From a pool of 8 films with (11-20) faces, one candidate at a time is calculated with PBEsol in VASP, with the goal of finding an electron affinity of 4.71 eV to within 0.04 eV. The geometries used here were obtained from earlier relaxations with LDA.

The band gap of each candidate, known from earlier calculations, is listed below.

```
candidate,crystal structure,film,band gap (eV)
MgCdS2(11-20),P3m1,8.1 Å,2.580
ScInCdO4(11-20),R3m,8.5 Å,1.637
Cd2TeSe(11-20),P3m1,8.8 Å,1.604
MgSiO3(11-20),R-3,7.1 Å,3.617
Si3Ge(11-20),P3m1,"7.7 Å, H-capped",1.568
AlGaInAs3(11-20),P3m1,8.1 Å,1.021
Ba2PCl(11-20),R-3m,4.6 Å,1.323
Al2GaP3(11-20),P3m1,9.6 Å,0.874
```

The choice of candidates is guided by the observation, from earlier results for films with (11-20) faces, that a larger band gap tends to coincide with a smaller electron affinity.

Si3Ge(11-20) is calculated first and gives 3.24 eV.

The result is below the target, so Al2GaP3(11-20), with a smaller band gap of 0.874 eV, is calculated next and gives 4.70 eV.

This crystal thus satisfies the target, and the search ends after two runs in total.